# Tuning the maximum zone-centre phonon frequency without LO shift of AlB2N3 (P6_3/mmc) by pressure

The question here is which pressure gives AlB2N3 (P6_3/mmc) a maximum zone-centre phonon frequency without LO shift of 1392.2 cm⁻¹, within 2.0 cm⁻¹, and we settled it with SevenNet-l3i5+D3(BJ) calculations in SevenNet 0.13.0. The available runs are restricted to 0, 1.5, 3 and 6 GPa, and intermediate settings were not computed.

The first run, at 0 GPa, gives 1373.1 cm⁻¹.

With the first run at an extreme setting giving too low a value, there was only one way to go, and 3 GPa was run next, giving 1392.0 cm⁻¹. That is close enough to the target, 1392.2 cm⁻¹, and the search stops here after two runs.